For CuScO2 (R-3m), the biaxial strain in the (11-20) plane is varied until the volume per atom comes within 0.040 Å³ of 13.317 Å³, with each setting calculated in VASP at the r2SCAN level. The available settings are limited to 0, +1.5, +3 and +4.5 %, and no runs are possible at other values.

The initial setting is +1.5 %, for which the calculation gives 13.064 Å³. The value obtained so far is too low. Since stretching a crystal usually gives it more volume, the next run is made with +3 %, which gives 13.319 Å³. The search therefore ends, the target of 13.317 Å³ having been reached within the tolerance after two runs.